Using PET-MAD-S 1.6 in UPET, candidates from 15 crystals of space group Pm are calculated one after the other until one has a minimum optical phonon frequency within 3.0 cm⁻¹ of 119.9 cm⁻¹.

The table below collects the bulk modulus of each candidate, known from previous calculations.

\begin{tabular}{lr}
\hline
candidate & bulk modulus (GPa) \\
\hline
InCu3Ag2Sn2 & 80.1 \\
Mg6TeSe3S2 & 48.2 \\
Ga3In3Sb5P & 47.9 \\
SiSnPb & 46.2 \\
Ga3SbN4 & 123.6 \\
HfTi7Si8 & 138.0 \\
Ti2PdPtSi4 & 141.5 \\
Zr3Nb5Si8 & 166.6 \\
TaSbO5 & 194.0 \\
Ti3NbSi2Ge2 & 120.8 \\
Nb3GeSnC3 & 102.9 \\
Ti2PtIrSi4 & 147.2 \\
TiPt3Si3Ge & 145.9 \\
ZrSi5Ge4C2 & 91.6 \\
MgHg3SeS3 & 52.5 \\
\hline
\end{tabular}

Within crystals of space group Pm, earlier results mostly pair a higher bulk modulus with a higher minimum optical phonon frequency. The selection follows this. Starting with ZrSi5Ge4C2, the result is 64.9 cm⁻¹. Since this falls short, a candidate with a higher bulk modulus is chosen: Zr3Nb5Si8 (166.6 GPa), which returns 118.2 cm⁻¹. Close enough to 119.9 cm⁻¹. This crystal is the one, found after two runs.